# Selecting from crystals that contain sulfur by Debye temperature

Which of 13 crystals that contain sulfur has a Debye temperature of 214 K, to within 4 K? We calculate the Debye temperature with PET-OMat-S in UPET 0.3.1, one candidate at a time. For every candidate the mean atomic mass is known beforehand, and we list it below.

```
candidate     structure  mean atomic mass (u)
GaCuHg2Se3S          Cm                100.43
Cd3CoSe2S2         Amm2                 77.28
Zn6Te3SeS2         P31m                 76.51
Cd4Te2SeS        P4/mmm                101.98
Cd5Te3SeS            Pm                105.59
CdPb3Se2S2          R3m                119.51
MnZnSeS             R3m                 57.84
Zn3Cd3SeS5         P3m1                 64.39
VZnCu2S4            I-4                 46.46
GaAgHg2Se2S2       Fmm2                100.10
Mg3ZnTe2SeS          Pm                 63.07
Mg4ZnTe3S2          R3m                 60.95
Cd8Te3Se4S          R3m                101.88
```

Among crystals that contain sulfur, a higher mean atomic mass has mostly gone together with a lower Debye temperature in earlier results, and this guides our choice.

First we calculate GaCuHg2Se3S and find 198 K. The value lies below the target. Moving to a lower mean atomic mass, we calculate GaAgHg2Se2S2, whose mean atomic mass is 100.10 u, and get 182 K. Contrary to the rule of thumb, GaAgHg2Se2S2 took us further from the target. The mean atomic mass is evidently not the only factor, so we carry on. Since we are below the target, we choose a crystal with a lower mean atomic mass. Cd3CoSe2S2, at 77.28 u, gives 213 K. The result for Cd3CoSe2S2, 213 K, meets the target. Three runs were needed in all.